This section records a search for the biaxial strain in the (001) plane that brings the volume per atom of Pb3Se2S (Immm) to 28.63 Å³, with a tolerance of 0.07 Å³. All runs use PBE in VASP. Calculations are available only at the following settings: -1.2, 0, +1.2 and +2.4 %.

A first calculation at 0 % gives 29.06 Å³. Because stretching a crystal usually gives it more volume, a value that is too high points the search towards -1.2 %, where the result is 28.62 Å³. This value is acceptable, being within the tolerance, and the search concludes with two runs in all.